# Search among crystals of space group I4mm that contain nitrogen for a given density of states near the Fermi level

Which of 10 crystals of space group I4mm that contain nitrogen has a density of states near the Fermi level of 0.235 states/eV per atom, within 0.007 states/eV per atom? Candidates are calculated one at a time with PBE in the unnamed plane-wave code.

The volume per atom of every candidate is known from earlier calculations and is listed below.

| candidate | volume per atom (Å³) |
|---|---|
| ZrHfCrN3 | 11.24 |
| HfTa2Nb2N5 | 11.04 |
| GaInSbN3 | 13.61 |
| ZrNbCrN3 | 10.86 |
| ZrTi3CrN5 | 10.08 |
| GaInBN3 | 10.48 |
| ZrTi3NbN5 | 10.42 |
| ZrTi3VN5 | 10.05 |
| ZrTiCrN3 | 10.43 |
| ZrTi3TaN5 | 10.41 |

Earlier results for crystals of space group I4mm that contain nitrogen indicate that those with a larger volume per atom mostly have a lower density of states near the Fermi level, and the search uses this.

1. Starting with HfTa2Nb2N5, the result is 0.360 states/eV per atom.
2. This is too high, so the next candidate has a larger volume per atom: ZrHfCrN3, with 11.24 Å³. It gives 0.338 states/eV per atom.
3. The result lies above the target, so the search moves to a larger volume per atom. GaInSbN3, at 13.61 Å³, gives 0.233 states/eV per atom.

This crystal is the one sought, and the search ends.